The task: find the share of Sc replaced by Mg that gives Sc (hcp) a lattice parameter a of 3.28 Å, within 0.01 Å. We use PBEsol in VASP. The available runs use 0, 25, 50 and 100 %, and nothing lies in between.

Starting at 50 %, we find 3.18 Å. The value is too low, but one run cannot tell us the direction. So we try 100 % and obtain 3.17 Å. This moves away from the target. We therefore turn to the other side and try 25 %, which yields 3.22 Å. The value moves toward the target without reaching it. A run further on, at 0 %, returns 3.28 Å. That is close enough to the target of 3.28 Å, and the search ends here.